At which biaxial strain in the (001) plane does the density of states near the Fermi level of VRuO4 (Cmmm) come to 0.52 states/eV per atom, to within 0.01 states/eV per atom? Calculations with PBEsol in VASP are used to answer this. Calculations are available only at the following settings: -1.5, 0, +1.5 and +3 %.

The initial setting is -1.5 %, and the corresponding result is 0.62 states/eV per atom. At the extreme setting used first, the value was too high. This leaves only the settings on one side to be tried. The run at 0 % gives 0.58 states/eV per atom. The last step moved the value in the right direction but not far enough, so the next run is made further on, at +1.5 %. It gives 0.54 states/eV per atom. Although the last step brought the value closer to the target, it was insufficient, and a run at +3 %, further along, follows. It yields 0.52 states/eV per atom. This lies within the tolerance around the target of 0.52 states/eV per atom, and the search ends after four runs.